This section describes a search among 8 crystals of space group P4/mmm for a Young's modulus of 74 GPa, within a tolerance of 10 GPa. Each candidate was calculated in turn with SCAN as implemented in VASP. From earlier calculations, the formation energy of each candidate is known. We list these values here.

```json
[
  {"candidate": "Pb2SeS", "formation energy (eV/atom)": -0.6076},
  {"candidate": "ZrAl2PbO6", "formation energy (eV/atom)": -2.8652},
  {"candidate": "Ba2ZrSnO6", "formation energy (eV/atom)": -3.1074},
  {"candidate": "SrZrAl2O6", "formation energy (eV/atom)": -3.3318},
  {"candidate": "SnPb3Te3Se", "formation energy (eV/atom)": -0.3911},
  {"candidate": "MgZrAl2O6", "formation energy (eV/atom)": -3.0439},
  {"candidate": "CaZrAl2O6", "formation energy (eV/atom)": -3.3258},
  {"candidate": "Ba2ZrPbO6", "formation energy (eV/atom)": -2.8013}
]
```

The choice is guided by earlier results for crystals of space group P4/mmm: those with a higher formation energy mostly have a lower Young's modulus.

We started with ZrAl2PbO6, which gives 351 GPa. Too high a value calls for a higher formation energy. The next candidate is SnPb3Te3Se, at -0.3911 eV/atom, and it gives 69 GPa. With this result, the crystal is identified after two runs.